### Target Young's modulus in crystals of three elements

Using PBEsol+D3(BJ)-ATM in the unnamed plane-wave code, the Young's modulus is calculated for candidates from 9 crystals of three elements in turn until one lies within 4 GPa of 65 GPa. Earlier calculations give the volume per atom for every candidate, as shown in the following table.

```
candidate	volume per atom (Å³)
ZrGeO4 (I-4m2)	12.306
CaMg2Sb2 (P-3m1)	26.609
YAlO3 (cubic perovskite)	9.780
Zn3HgTe4 (P-43m)	28.485
Al3AsP2 (P3m1)	20.758
NaMgP (P4/nmm)	20.160
NaMgAs (P4/nmm)	21.630
HgZnTe2 (P-4m2)	30.014
CaMg2Bi2 (P-3m1)	28.186
```

The candidates are crystals of three elements. For such crystals of three elements, earlier results link a larger volume per atom with a lower Young's modulus in most cases. The choice relies on this link. For the first candidate, ZrGeO4, the Young's modulus comes out as 149 GPa. Since the value is above the target, a crystal with a larger volume per atom is chosen next. This is NaMgP (20.160 Å³), which gives 65 GPa. This crystal meets the target, which ends the search.